### Which of the crystals of space group P3m1 has the maximum zone-centre phonon frequency without LO shift we want?

Calculations with PBEsol in Quantum ESPRESSO are made one candidate at a time, to find which of 9 crystals of space group P3m1 has a maximum zone-centre phonon frequency without LO shift of 290 cm⁻¹, within 20 cm⁻¹.

The table below lists the mean atomic mass of each candidate, known beforehand.

| candidate | mean atomic mass (u) |
|---|---|
| Al3Sb2As | 66.56 |
| MgZn2O3 | 33.84 |
| GaB2P3 | 30.71 |
| SiC5 | 14.69 |
| HgCdSe2 | 117.74 |
| CaMgZnO3 | 29.63 |
| Cd6SeS5 | 76.14 |
| Zn4SeS3 | 54.58 |
| NaLi5P2 | 14.95 |

Among crystals of space group P3m1, a higher mean atomic mass has mostly gone together with a lower maximum zone-centre phonon frequency without LO shift in earlier results, and that pattern guides the search.

The first candidate is Al3Sb2As, and its maximum zone-centre phonon frequency without LO shift comes out as 354 cm⁻¹. Too high, then. Next is Cd6SeS5, whose mean atomic mass of 76.14 u is higher, and it yields 293 cm⁻¹. This crystal fits, and the search ends here.